We look for the strain along [001] under uniaxial stress that gives SiGe3 (P-4m2) a mean nearest-neighbour distance of 2.4204 Å, to within 0.0005 Å. Each run is a PBEsol calculation in GPAW 26.7.0. The choice of settings is fixed. Calculations can be done at -1, 0, +1 and +2 %, and at no other values.

We start at 0 %. The result is 2.4238 Å. Our value is too high. Because stretching a crystal usually moves its atoms apart, the search moves toward -1 %. That run gives 2.4205 Å. Target reached: -1 % gives 2.4205 Å. The search needed two runs.